The question here is at which biaxial strain in the (001) plane the volume per atom of LiBiI4 (Imma) reaches 40.26 Å³, within 0.04 Å³. Calculations with PET-OMat-S in UPET are used to answer it. Only the settings -1, -0.5, 0, +0.5 and +1 % were available for the runs.

At 0 %, the first run yields 40.80 Å³. It is known that stretching a crystal usually gives it more volume. With the present value too high, the next run therefore uses -1 %, which yields 40.25 Å³. With this value inside the tolerance, the search is complete after two runs.